Using PET-OMAD-S+D3(BJ) in UPET 0.3.1, we calculate the change in volume per atom of 13 point defects in crystals that contain scandium one by one until one reaches 3.448 % within 0.200 %.

Earlier calculations give the following distance to the site's neighbours for the candidates:

| candidate | crystal structure | defect | mean distance to neighbours (Å) |
|---|---|---|---|
| YScInN3 | I4mm | 6.67% O | 2.359 |
| YSc2AlN4 | C2/m | 25% Zr, +1% biaxial strain in the (100) plane | 2.250 |
| YSc5GaN7 | Cm | 7.14% S | 2.405 |
| Ba2ScNbO6 | Fm-3m | 8.33% Cl | 2.372 |
| Sc2AlInN4 | P2/m | Pb-doped, cell of 32 atoms | 2.259 |
| Sc2Al2In3N7 | R3m | 4.76% O | 2.260 |
| Sc5AlN6 | C2/m | 16.7% C | 2.217 |
| Sc7AlN8 | C2/m | S-doped, cell of 32 atoms | 2.369 |
| Y3Sc2InN6 | P3m1 | Hf-doped, cell of 36 atoms | 2.221 |
| Sc4In3N7 | C2/m | Sn-doped, cell of 28 atoms | 2.219 |
| YScGaN3 | P3m1 | 16.7% Ge | 2.115 |
| Sc2CdO4 | R3m | In-doped, cell of 28 atoms | 2.089 |
| ScAuSn | half-Heusler | 12.5% Y | 2.811 |

The choice is guided by earlier results for point defects in crystals that contain scandium: there, a larger distance to the site's neighbours mostly means a larger change in volume per atom.

Run 1, Pb-doped Sc2AlInN4: 1.137 %. The value falls short, so we choose a larger distance to the site's neighbours. YSc5GaN7 with 7.14% S, with 2.405 Å, gives 3.485 %. This crystal is therefore the one looked for. Search complete after two runs.